**Determination of the biaxial strain in the (001) plane that gave MnPbO4 (Cmmm) the wanted mean nearest-neighbour distance**

For MnPbO4 (Cmmm), the biaxial strain in the (001) plane was sought at which the mean nearest-neighbour distance equalled 1.945 Å to within 0.001 Å. All runs used PBE in Quantum ESPRESSO 7.5. No runs could be made outside the settings -3.6, -2.4, -1.2 and 0 %.

A first calculation at 0 % returned 1.962 Å. The last result was too high. The next setting, -1.2 %, was chosen on the side indicated by the fact that stretching a crystal usually moves its atoms apart. It gave 1.953 Å.

The last two runs, joined by a straight line, indicated about -2.3 %. At -2.4 %, the closest available, the result was 1.945 Å. The tolerance was met, and the search ended here.